The task is to find, among 12 crystals of space group Cm, a crystal with an effective electron mass of 0.300 mₑ to within 0.010 mₑ. Each candidate is calculated in turn with r2SCAN in VASP.

The candidates and their band gaps, known from earlier calculations, are listed below.

```
candidate      band gap (eV)
MgSiO3                  2.11
Ga3AlAs4                1.10
LaYSc2O6                3.73
Al3Ga2InN6              2.47
CdSnO3                  0.74
ScAl2GaIn2N6            2.02
AlGaIn3AsP4             1.34
AlInSe3                 1.10
Mg2ZnCd2Se2S3           2.08
Al2Ga3InAs6             0.99
Al5InN6                 3.19
MgCd4Te4S               1.34
```

For crystals of space group Cm, earlier results indicate that the effective electron mass is mostly larger where the band gap is larger, and the search made use of this.

1. The first calculation, for Ga3AlAs4, yields 0.087 mₑ.
2. This is too low, so a crystal with a larger band gap comes next: AlGaIn3AsP4, whose band gap is 1.34 eV. It gives 0.103 mₑ.
3. The value falls short of the target, so the next candidate has a larger band gap. This is ScAl2GaIn2N6, with 2.02 eV, and it gives 0.238 mₑ.
4. Following a linear estimate of about 2.33 eV for the band gap, we choose Al3Ga2InN6, the closest remaining candidate at 2.47 eV, and obtain 0.247 mₑ.
5. To raise the result, we choose a crystal with a larger band gap, Al5InN6 at 3.19 eV, which gives 0.300 mₑ.

This is the crystal that was sought, and the search ends here.